I ask which of 14 crystals of space group I4/mmm has a formation energy of −0.78 eV/atom, within 0.07 eV/atom, and calculate the formation energy one candidate at a time with SevenNet-l3i5 in SevenNet 0.13.0.

Below, the candidates are listed with their mean atomic mass, which is already known.

| candidate | mean atomic mass (u) |
|---|---|
| Al2Co2Cu | 47.1 |
| Na2BeO2 | 17.4 |
| Cr2Ga | 57.9 |
| LiCuO | 28.8 |
| ZrFe2Si2 | 51.8 |
| AlNi7 | 54.7 |
| LiZn2Tl | 85.5 |
| InNi3 | 72.7 |
| Ba2SiO4 | 52.4 |
| VNi3 | 56.8 |
| Ba3Zr2S7 | 68.2 |
| MoGe2 | 80.4 |
| Al10CuPt4 | 74.2 |
| HfNi2Si2 | 70.4 |

In earlier results for crystals of space group I4/mmm, candidates with a higher mean atomic mass mostly showed a higher formation energy. I choose the next candidate accordingly.

The first candidate is Ba2SiO4, for which I obtain −2.62 eV/atom.

The value lies below the target, so I select LiZn2Tl, with a higher mean atomic mass of 85.5 u. I find −0.03 eV/atom.

Drawing a straight line through the two most recent results, I place the target at a mean atomic mass of about 75.9 u. Among those left, Al10CuPt4 (74.2 u) lies nearest and gives −0.78 eV/atom.

This crystal is the one sought, as its value is close enough to −0.78 eV/atom to meet the tolerance.